I searched 14 films with (010) faces for an electron affinity of 3.72 eV, allowing 0.10 eV. The calculations were made with HSE06 in the unnamed code, one candidate after another.

As a starting point, here are the band gaps of the candidates from earlier calculations.

```
candidate        crystal structure    film  band gap (eV)
YS2(010)                      C2/m   4.3 Å          3.059
Li2O(010)                     Pnma   6.2 Å          3.775
CuWO4(010)                    P2/c  11.0 Å          2.804
SrW2O6(010)                   C2/m   8.8 Å          2.907
CaO2(010)                     C2/c   7.1 Å          3.877
Mg2CdSeS2(010)              Cmc2_1   7.1 Å          3.500
Pb7Se2S5(010)                 C2/m   8.5 Å          1.079
La2SeNF(010)                  C2/m   8.1 Å          2.631
Ga2In2Te5S(010)                 Cm   4.2 Å          2.011
ZnCd2Hg2S5(010)                 Cm   6.1 Å          2.348
Ba2ZnAsN(010)               P2_1/m   8.3 Å          1.341
CdSiN2(010)                 Pna2_1  16.7 Å          2.682
Ba3MoO6(010)                  C2/m   6.0 Å          3.568
Mg6Se5S(010)                  C2/m   5.7 Å          1.026
```

In earlier results for films with (010) faces, the band gaps and electron affinities mostly move in opposite directions, a larger band gap going with a smaller electron affinity. I used this when choosing among the candidates. Starting with YS2(010), I obtained an electron affinity of 2.97 eV. This value is too low. A smaller band gap was called for, so I chose La2SeNF(010), at 2.631 eV, which gave 1.82 eV. With La2SeNF(010) the result moved the wrong way, contrary to expectation from the band gap. Other factors evidently play a part, and I carried on with the search. To bring the value up, the next crystal needed a smaller band gap. I took Ba2ZnAsN(010), with 1.341 eV, and the result was 1.86 eV. As the value was too low, I moved to Mg6Se5S(010), whose band gap of 1.026 eV is smaller. It gave 4.06 eV. From a linear estimate through the last two results, a band gap of about 1.075 eV would be needed. The nearest candidate left was Pb7Se2S5(010), at 1.079 eV, giving 3.64 eV. This crystal is therefore the one sought, found after five runs.